# Searching crystals that contain lutetium for a target band gap

The question is which of 9 crystals that contain lutetium reaches a band gap of 0.6 eV, with a tolerance of 0.1 eV. PBEsol calculations in VASP test one candidate at a time. Earlier calculations supply the formation energy for all candidates, which are listed here.

| candidate | formation energy (eV/atom) |
|---|---|
| Lu2Mg3Sc (P-3m1) | -0.02 |
| LuNi2B2C (I4/mmm) | -0.54 |
| La3LuO6 (P3m1) | -3.50 |
| LuSc3N (Pm-3m) | -0.63 |
| La2LuAlO6 (Pm) | -3.41 |
| K2LuCuI6 (Fm-3m) | -1.24 |
| LuSc3N4 (P-43m) | -1.69 |
| LuY3Pt4Sb4 (P-43m) | -1.22 |
| NaLuAl4 (Pm) | 0.03 |

Among crystals that contain lutetium, a higher formation energy mostly goes with a smaller band gap, according to earlier results. The choice of candidate follows this.

The first calculation, for LuSc3N, gives 0.0 eV.

That lies below the target. Choosing a lower formation energy leads to LuY3Pt4Sb4, at -1.22 eV/atom, which gives 0.3 eV.

A straight line through the last two results puts the target at a formation energy of about -1.81 eV/atom. Of those left, LuSc3N4 comes nearest (-1.69 eV/atom), and it gives 2.2 eV.

A linear estimate puts the target near a formation energy of -1.29 eV/atom, so K2LuCuI6, the nearest remaining at -1.24 eV/atom, comes next. The result is 1.3 eV.

The results and the rule behind the search point to a formation energy between -1.24 eV/atom and -1.22 eV/atom, and none of the untried candidates lies within that range. Of the crystals computed in four runs, LuY3Pt4Sb4 came closest, at 0.3 eV.